Among 10 chlorine-doped crystals, one with a change in volume per atom of 3.127 % within 0.200 % is sought. PBEsol calculations in VASP, one candidate at a time.

Known distances to the site's neighbours of the candidates, taken from earlier calculations, are listed below.

| candidate | crystal structure | defect | mean distance to neighbours (Å) |
|---|---|---|---|
| Zr2HfTiN4 | P2/m | Cl-doped, cell of 32 atoms | 2.463 |
| K2TaNbO6 | P4/mmm | Cl-doped, cell of 30 atoms | 2.418 |
| HfSO | P2_13 | Cl-doped, cell of 24 atoms | 2.883 |
| PbS | rock salt | Cl-doped, cell of 32 atoms | 3.063 |
| MgZnS2 | P-4m2 | Cl-doped, +1.5% biaxial strain in the (001) plane, cell of 32 atoms | 2.625 |
| NbNO | P2_1/c | Cl-doped, cell of 24 atoms | 2.380 |
| ScInCu2O4 | P-3m1 | Cl-doped, cell of 32 atoms | 2.220 |
| PbTe | rock salt | Cl-doped, cell of 32 atoms | 3.249 |
| Zn2TeSe | P-4m2 | Cl-doped, cell of 32 atoms | 2.629 |
| PtSnTe2S2 | Cm | Cl-doped, cell of 24 atoms | 2.745 |

Earlier results for chlorine-doped crystals show that a larger distance to the site's neighbours mostly goes with a smaller change in volume per atom. This guides the choice of candidates.

Candidate 1 is Cl-doped PtSnTe2S2, with a change in volume per atom of -1.174 %.

Below the target, so a smaller distance to the site's neighbours is tried next. Cl-doped ScInCu2O4, at 2.220 Å, gives 2.991 %.

Close enough to 3.127 %, so this is the crystal sought.